Question: at which pressure does the c-axis thermal expansion coefficient at 300 K of BN (wurtzite) come to 2.13 ×10⁻⁶/K, within 0.04 ×10⁻⁶/K? I answer it with PET-OMAD-S calculations in UPET 0.3.1. I can only run the calculation at 0, 4, 8 and 16 GPa.

Starting point 8 GPa. Result: 1.93 ×10⁻⁶/K. That is below the target. I cannot yet tell the direction, so I run 0 GPa as well. Result: 2.35 ×10⁻⁶/K. A straight line through the last two runs reaches the target at about 4.2 GPa. The nearest setting available is 4 GPa, which gives 2.15 ×10⁻⁶/K. That meets the target of 2.13 ×10⁻⁶/K, and I end the search.